Which of 14 crystals that contain chlorine has an effective electron mass of 1.118 mₑ, within 0.030 mₑ? We calculate the effective electron mass with GFN1-xTB in tblite, one candidate at a time. The minimum direct gap of each candidate is known from earlier calculations and is listed below.

<table>
<tr><th>candidate</th><th>structure</th><th>minimum direct gap (eV)</th></tr>
<tr><td>Ag3BrCl2</td><td>Immm</td><td>2.142</td></tr>
<tr><td>Ag5Cl4F</td><td>I4/mmm</td><td>1.912</td></tr>
<tr><td>CuAg3Br2Cl2</td><td>R-3m</td><td>1.216</td></tr>
<tr><td>MgAg6Cl8</td><td>Fm-3m</td><td>1.983</td></tr>
<tr><td>LiAg3Cl4</td><td>P-43m</td><td>3.066</td></tr>
<tr><td>Cu4Br3Cl</td><td>Pm-3m</td><td>1.774</td></tr>
<tr><td>CuCl</td><td>wurtzite</td><td>1.786</td></tr>
<tr><td>Cu5Cl4F</td><td>I4/mmm</td><td>0.707</td></tr>
<tr><td>CuAgCl2</td><td>P3m1</td><td>1.690</td></tr>
<tr><td>Ag3AuCl4</td><td>P-43m</td><td>1.893</td></tr>
<tr><td>Ag5AuCl6</td><td>R3</td><td>2.080</td></tr>
<tr><td>Ag3Br2Cl</td><td>P-3m1</td><td>1.944</td></tr>
<tr><td>Cu2BrCl</td><td>P3m1</td><td>1.825</td></tr>
<tr><td>NaAg3Cl4</td><td>P-43m</td><td>3.152</td></tr>
</table>

Earlier results for crystals that contain chlorine show that those with a larger minimum direct gap mostly have a larger effective electron mass. We use this to guide the choice of the next candidate.

A first calculation for CuAgCl2 gives 0.687 mₑ. The value falls short of the target, so we go to a larger minimum direct gap. For LiAg3Cl4 (minimum direct gap 3.066 eV), the result is 1.061 mₑ. That is too low. Moving to a larger minimum direct gap, we take NaAg3Cl4, whose minimum direct gap is 3.152 eV. Its result is 1.105 mₑ. This result meets the tolerance, so this crystal is the one we wanted.